Searching crystals of three elements for a wanted bulk modulus

Task: which of 11 crystals of three elements has a bulk modulus of 52.9 GPa, within 6.0 GPa? We calculate the bulk modulus with PET-MAD-S 1.6 in UPET, one candidate at a time. For each candidate, the mean nearest-neighbour distance is known from earlier work. Here are the values.

```
candidate	structure	mean nearest-neighbour distance (Å)
HfTiS4	Pc	2.446
Si6SnC7	R3m	1.897
Al4CuIr	I422	2.552
Ru2AsP	Pmn2_1	2.386
Sr3CaMg8	P3m1	3.369
Hf2AsP	P6_3/mmc	2.606
Ti3TaSi4	Pm	2.469
Ca3PF3	Pm-3m	2.639
Al4RhRu3	Im-3m	2.582
AlInBi2	Pmmm	3.044
ZnAl4Pd	R-3m	2.531
```

Which candidate comes next? For crystals of three elements, earlier results help. A larger mean nearest-neighbour distance there mostly means a lower bulk modulus.

1. Candidate 1 is HfTiS4. We get a bulk modulus of 100.5 GPa.
2. This is too high. So we pick a crystal with a larger mean nearest-neighbour distance: Ca3PF3, with 2.639 Å. It gives 46.9 GPa.

This value is close enough to 52.9 GPa. We have found our crystal.